### Screening crystals that contain germanium for a chosen bulk modulus

In this section I try to find which of 13 crystals that contain germanium has a bulk modulus of 201.9 GPa to within 6.0 GPa, calculating the bulk modulus of one candidate after another with MACE-MPA-0 in MACE.

The following table summarises the volume per atom of each candidate as known from earlier calculations.

| candidate | structure | volume per atom (Å³) |
|---|---|---|
| Mn2CdFe4Ge | R-3m | 12.8 |
| Ni2PtRuGe4 | Pm | 15.0 |
| HfTiSi2Ge2 | C2 | 16.0 |
| NiRu3SiGe | Pmn2_1 | 13.0 |
| Ti4SiGe | P-6m2 | 15.5 |
| Mg4Si2GeSnN8 | P1 | 12.1 |
| Si3Ge9Sn4 | Cm | 25.5 |
| ZrSi4GeSn2O16 | Fmmm | 10.1 |
| SiGeSn2O8 | Pm | 10.7 |
| MnFe5Ge2Sn2 | Cm | 15.1 |
| GdCo2SiGe | I4mm | 15.6 |
| Ge2PbC | R3m | 21.1 |
| GeO2 | P3_221 | 14.4 |

Since earlier results for crystals that contain germanium show that a larger volume per atom generally comes with a lower bulk modulus, this was used as a guide in the search.

1. The first calculation was done for Ni2PtRuGe4, and the result is 136.1 GPa.
2. This is too low, so the next candidate should have a smaller volume per atom: SiGeSn2O8, with a volume per atom of 10.7 Å³, which gives 202.5 GPa.

This value is sufficiently close to the target, so this crystal is the one the search was aiming for.